At which pressure does the density of HfTi5Si6 (Pmmm) come to 5.96 g/cm³, within 0.06 g/cm³? This was determined from r2SCAN calculations performed in VASP. Runs are available at 0, 5, 10 and 20 GPa and at no other settings.

The search started at 0 GPa, where the value obtained was 5.44 g/cm³. It is known that pressure raises the density. With the current value too low, the search moved to 10 GPa, where the result was 5.82 g/cm³.

Since the step did not go far enough, the next point was taken beyond it, at 20 GPa, giving 6.13 g/cm³. Although the target of 5.96 g/cm³ is bracketed by the results for 10 GPa and 20 GPa, two neighbouring settings, neither lies within the tolerance, so the search stops without a match. The closest result is 5.82 g/cm³, obtained with 10 GPa. Interpolating linearly, the target would be reached at roughly 14.5 GPa.